The aim is to find, among 13 single layers, a crystal whose electron affinity is 4.72 eV within 0.04 eV. We use PBE in PySCF 2.15.1 and calculate one candidate at a time. Before these calculations, all structures had been relaxed with r2SCAN. For each candidate the band gap is already known from earlier calculations:

\begin{tabular}{lr}
\hline
candidate & band gap (eV) \\
\hline
Bi2Sb4Se9 & 0.541 \\
InBr3 & 3.072 \\
HfPt2SnS8 & 1.084 \\
HfPtS4 & 0.980 \\
Bi2Se3 & 0.873 \\
Bi2Te3 & 0.904 \\
Bi2S3 & 1.063 \\
InCl3 & 3.888 \\
Al3Se2S & 1.953 \\
InI3 & 1.853 \\
Bi2Sb4Te6Se3 & 0.603 \\
Bi2Sb4TeSe8 & 0.586 \\
PtSnS4 & 1.347 \\
\hline
\end{tabular}

Earlier work on single layers shows that their electron affinities mostly fall as their band gaps grow, so the band gap of a candidate is a fair guide to its electron affinity.

For HfPtS4, the first candidate, the electron affinity is 5.20 eV.

The result is above the target. Next is Al3Se2S, with a larger band gap of 1.953 eV, which gives 3.85 eV.

A straight line through the last two points reaches the target at a band gap near 1.326 eV. The best match left is PtSnS4, with a band gap of 1.347 eV, which gives 4.73 eV.

PtSnS4 gives 4.73 eV, which meets the target. We needed three runs.